The question is at which biaxial strain in the (001) plane the density of NaCuO (I4/mmm) reaches 4.068 g/cm³, within 0.009 g/cm³. It is answered by calculations with LDA in SIESTA 5.4.2. At settings other than -1, 0, +1 and +2 %, no runs could be done.

The search begins at 0 %, where the result is 4.010 g/cm³. The current result is too low, and stretching a crystal usually lowers its density. This fixes the side on which the next setting is chosen. At -1 % the calculation gives 4.072 g/cm³. This result is close enough to the target of 4.068 g/cm³, so the search stops here, after two runs in total.